Adjustment of the mean nearest-neighbour distance of TiNbAl2Ru4 (P4/mmm) by variation of the biaxial strain in the (001) plane

The mean nearest-neighbour distance of TiNbAl2Ru4 (P4/mmm) is to be brought to 2.6415 Å, within 0.0020 Å, by choice of the biaxial strain in the (001) plane. Runs at several settings are calculated with PBEsol in VASP. Runs can be performed at the following settings only: -2, -1, 0, +1 and +2 %.

The first run is made at 0 %, and 2.6256 Å is obtained. It is known that stretching a crystal usually moves its atoms apart. With the current value too low, the search was therefore moved to +2 %, which gave 2.6483 Å. From a straight line through the last two results, the target is expected near +1.4 %. The run is made at +1 % and gives 2.6366 Å. No available setting gives a result within the tolerance. The target of 2.6415 Å lies between the results for the neighbouring settings +1 % and +2 %, but neither result is close enough. The closest is +1 %, with 2.6366 Å. A straight line between the two results reaches 2.6415 Å at about +1.4 %.